This section finds the pressure at which SrZrAl2O6 (R32) has a lattice parameter c of 12.79 Å, within 0.02 Å. The runs use MACE-MPA-0 in MACE. The available runs are limited to 0, 4, 8, 12 and 16 GPa.

The first run, at 0 GPa, gives 12.91 Å.

So far the value is too high. It is known that pressure usually shortens the lattice parameters. The search therefore moves to 8 GPa, which gives 12.68 Å.

A straight line through the last two runs reaches the target at about 4.2 GPa. The nearest setting available is 4 GPa. It gives 12.79 Å.

With this, the target is reached. Three runs were needed in total.

The table that follows summarises the runs. Their order is the order of calculation.

\begin{tabular}{lr}
\hline
pressure (GPa) & c (Å) \\
\hline
0 & 12.91 \\
8 & 12.68 \\
4 & 12.79 \\
\hline
\end{tabular}